Among 10 crystals that contain titanium, we look for a formation energy of -2.848 eV/atom within 0.100 eV/atom. Candidates are run one after another with PBE in Quantum ESPRESSO 7.5. From earlier calculations, the mean nearest-neighbour distance of every candidate is already known:

| candidate | structure | mean nearest-neighbour distance (Å) |
|---|---|---|
| TiInO3 | R3c | 2.032 |
| Ti2MoSiC2 | P6_3mc | 2.206 |
| BaSr2Ti3O9 | Cmmm | 2.137 |
| Hf2TiSnO8 | P2 | 2.020 |
| Ti4O5 | I4/m | 2.046 |
| TiAl2Rh | R-3m | 2.653 |
| Ti3VSi3Ge | Pm | 2.483 |
| TiGeSe4 | Cmmm | 2.540 |
| Ba2TiRuO6 | Fm-3m | 2.175 |
| Ti3MoSi3Ge | Pm | 2.495 |

For crystals that contain titanium, earlier results mostly pair a larger mean nearest-neighbour distance with a higher formation energy. Candidates are picked with this in mind. Starting from Ti2MoSiC2, the calculated formation energy is -0.693 eV/atom. Above target, so we choose a smaller mean nearest-neighbour distance. Hf2TiSnO8 (2.020 Å) gives -2.903 eV/atom. The search is therefore over: this crystal meets -2.848 eV/atom.